Which pressure gives the wanted mean nearest-neighbour distance for RbI (rock salt)

The mean nearest-neighbour distance of RbI (rock salt) should come to 3.4921 Å, within 0.0100 Å. The question is which pressure achieves this. Runs with PET-OMAD-S in UPET are used to find out. Settings are fixed in advance. They are 0, 1, 2 and 4 GPa, and runs are possible at these only.

At 1 GPa, the first calculation gives 3.5537 Å.

The value so far is too high. It is known that pressure usually brings the atoms closer together. The next setting is therefore 2 GPa. It gives 3.4886 Å.

That is close enough to 3.4921 Å. No further runs are needed.